For Lu (hcp), which strain along [0001] under uniaxial stress gives a density of 10.886 g/cm³, within 0.010 g/cm³? We answer this with calculations in UPET 0.3.1, using PET-OMAD-S. A run may be requested at -2, -1, 0, +1 and +2 %, but not at any other setting.

The search starts at 0 %. The result there is 10.747 g/cm³.

As things stand the result is too low. We know that stretching a crystal usually lowers its density, and this points towards −2 %. That setting gives 10.882 g/cm³. This is within the tolerance of the target, and the search is complete.